**Adjustment of share of Sc replaced by La to set the density of ScCoTe (half-Heusler)**

Problem: find the share of Sc replaced by La at which the density of ScCoTe (half-Heusler) reaches 7.688 g/cm³ within 0.040 g/cm³. The density is calculated with PBE in VASP. Runs can be performed at 0, 25, 50, 75 and 100 %, and at no other setting.

Run 1: at 50 %, result 7.278 g/cm³. Too low. With one point the direction is undetermined, so the next run is at 0 %: 6.912 g/cm³. The last step went the wrong way, so the next run is at 75 %, on the other side. It gives 7.479 g/cm³. The last step moved in the right direction but not far enough, so the next run is at 100 %, further on. It gives 7.699 g/cm³. The deviation from 7.688 g/cm³ is within the tolerance. The search is complete after four runs. An interpolation between the runs puts the setting that gives exactly 7.688 g/cm³ near 98.7 %.